### Tuning the band gap of Ga3AlN4 (P3m1) through the biaxial strain in the (10-10) plane

This search seeks the biaxial strain in the (10-10) plane for which the band gap of Ga3AlN4 (P3m1) equals 2.161 eV within 0.020 eV. All runs are PBEsol calculations in VASP. Only the settings -0.5, 0, +0.5 and +1 % are available for calculation.

The first run, at 0 %, gives 2.301 eV. Too high a value results. A second run at +1 % is made to find the direction and gives 2.127 eV. The results at 0 % and +1 % bracket the target. A run at +0.5 %, between them, gives 2.214 eV. No available setting meets the target of 2.161 eV within the tolerance. The target falls between the results for +0.5 % and +1 %, which are adjacent settings. Of these two, +1 % comes closest, with 2.127 eV. Linear interpolation places the target at about +0.80 %.